The aim is to find, by calculation with MACE-MPA-0 in MACE 0.3.16, the strain along [010] under uniaxial stress for which the uniaxial stress of FeCoNiPt (Pmmm) equals -1.14 GPa within 0.20 GPa. Calculations are available at -1.5, -0.75, +0.75 and +1.5 % and at no other settings.

A first calculation is made at +0.75 % and returns 1.17 GPa. With the current result too high, the next step follows from the fact that more stretching needs more tensile stress. That step is -1.5 %, and its value is -2.57 GPa.

A straight line through the last two runs reaches the target at about -0.64 %. The nearest available setting is -0.75 %, which gives -1.25 GPa. Since this falls within the tolerance, the search is complete.

All runs described above are collected in the following table, in the order in which they were carried out.

| strain (%) | uniaxial stress (GPa) |
|---|---|
| 0.75 | 1.17 |
| -1.5 | -2.57 |
| -0.75 | -1.25 |